**Finding the share of Al replaced by Ga that gives Al2Ru (Fddd) the wanted volume per atom**

In this exercise, the share of Al replaced by Ga is varied until the volume per atom of Al2Ru (Fddd) lies within 0.01 Å³ of 13.79 Å³. The volume per atom is calculated with PBEsol in GPAW 26.7.0. For this exercise, the available settings are limited to 0, 25, 50, 75 and 100 %.

Starting at 0 %, the result is 13.76 Å³. Since the starting setting was an extreme one and its result came out too low, the search can only move in one direction. Trying 50 % gives 13.82 Å³. The last two runs, joined by a straight line, point to about 25 %. At 25 %, the nearest setting available, the result is 13.79 Å³. That is close enough to 13.79 Å³ to lie within the tolerance, so the search stops after three runs.

To summarise, the next table shows all of these runs in the order they were performed.

| share replaced (%) | volume per atom (Å³) |
|---|---|
| 0 | 13.76 |
| 50 | 13.82 |
| 25 | 13.79 |